Our aim is a minimum direct gap of 0.27 eV for GeBi3SbTe7 (P3m1), within 0.01 eV, by choosing the biaxial strain in the (0001) plane. We find the right setting through rev-vdW-DF2 calculations done with Quantum ESPRESSO. Only the following settings can be computed: -1.2, 0, +1.2 and +2.4 %.

At -1.2 %, the first calculation yields 0.40 eV. Too high at the first, end-of-range setting. That leaves settings on one side only. The next, 0 %, gives 0.33 eV. Fitting a straight line to the last two points, we expect the target at roughly +1.0 %. The closest available choice, +1.2 %, yields 0.27 eV. This is within the tolerance, so the search ends here.

For reference, here are all of these runs again, in the order in which they were made.

| strain (%) | minimum direct gap (eV) |
|---|---|
| -1.2 | 0.40 |
| 0 | 0.33 |
| 1.2 | 0.27 |